This record addresses the following question: which of 11 crystals that contain nitrogen has a net spin moment per atom of 0.30 μB, within 0.07 μB? The net spin moment per atom is calculated for one candidate at a time with r2SCAN in VASP. Before the present calculations, each structure was relaxed with PBEsol.

Values of density of states near the Fermi level from earlier calculations are available for all candidates and are shown here.

| candidate | structure | DOS within 0.2 eV of the Fermi level (states/eV per atom) |
|---|---|---|
| TiCr2MoN4 | Pmm2 | 0.36 |
| Zr2VN | P6_3/mmc | 0.58 |
| MnFe3N | P4/mmm | 0.71 |
| Ni4N | Pm-3m | 1.28 |
| HfTiCrN3 | Imm2 | 0.30 |
| Co2NCl | P3m1 | 0.64 |
| ZrRuN2 | P4/mmm | 0.56 |
| Mn2Co2N | P4/mmm | 0.62 |
| GaCo3N | Pm-3m | 0.35 |
| Mg4ReN4 | P-43m | 0.22 |
| GaCo2NiN | P4/mmm | 0.48 |

Earlier results for crystals that contain nitrogen show that those with a higher density of states near the Fermi level mostly have a larger net spin moment per atom. This guides the choice of the next candidate.

The search starts with Mn2Co2N, which gives 1.91 μB. The value is above the target. Next comes a crystal with a lower density of states near the Fermi level: Mg4ReN4, at 0.22 states/eV per atom. Its result is 0.33 μB. This crystal is the one that was sought, and the search ends here.